We want to find the shear strain between [1-100] and [11-20] at which the minimum direct gap of Y4Ti3SnO14 (R-3m) comes to 3.444 eV, to within 0.008 eV, using r2SCAN calculations in GPAW. The available settings are 0, +1.5, +3 and +4.5 %, and any answer must come from this list.

The first run, at 0 %, gives 3.537 eV.

The first run already used the setting at the end of the range, and its value came out too high. Only settings on one side remain, so the next run used +3 %, which gave 3.439 eV. That result falls inside the tolerance, and the search ends after two runs.